# Candidates among films with (001) faces that contain arsenic for a required work function

For 9 films with (001) faces that contain arsenic, the work function is computed one by one with PBE using VASP, until a value of 4.80 eV within 0.04 eV is found.

The mean nearest-neighbour distance of each candidate is known from earlier calculations and is listed in the following table.

```json
[
  {"candidate": "HfVAs(001)", "crystal structure": "–", "film": "7 Å, As at the surface", "mean nearest-neighbour distance (Å)": 2.64},
  {"candidate": "ZrAs2(001)", "crystal structure": "Pnma", "film": "4.6 Å", "mean nearest-neighbour distance (Å)": 2.64},
  {"candidate": "BaNi2As2(001)", "crystal structure": "C2/m", "film": "11.8 Å", "mean nearest-neighbour distance (Å)": 2.52},
  {"candidate": "AlAs(001)", "crystal structure": "rock salt", "film": "8.0 Å", "mean nearest-neighbour distance (Å)": 2.59},
  {"candidate": "LaAs(001)", "crystal structure": "rock salt", "film": "12.4 Å", "mean nearest-neighbour distance (Å)": 3.04},
  {"candidate": "NiAs2(001)", "crystal structure": "Pa-3", "film": "8.7 Å", "mean nearest-neighbour distance (Å)": 2.33},
  {"candidate": "AlSb2As3(001)", "crystal structure": "–", "film": "8 Å, Sb at the surface", "mean nearest-neighbour distance (Å)": 2.61},
  {"candidate": "YAs(001)", "crystal structure": "rock salt", "film": "11.7 Å", "mean nearest-neighbour distance (Å)": 2.87},
  {"candidate": "AlGa2As3(001)", "crystal structure": "–", "film": "8 Å, Ga at the surface", "mean nearest-neighbour distance (Å)": 2.64}
]
```

Among films with (001) faces that contain arsenic, those with a larger mean nearest-neighbour distance have mostly been found to have a smaller work function. The choice is guided accordingly. A first calculation is made for LaAs(001), giving 3.70 eV. Since the result is too low, a smaller mean nearest-neighbour distance is required. The candidate HfVAs(001) (2.64 Å) gives 2.86 eV. Contrary to the rule of thumb, the result for HfVAs(001) moved away from the target. The mean nearest-neighbour distance is therefore not a sufficient guide, and the search is continued. As the value lies below the target, NiAs2(001) is selected, having a smaller mean nearest-neighbour distance of 2.33 Å. It gives 4.81 eV. The search is ended here, since this crystal is the one sought. It was found after three runs.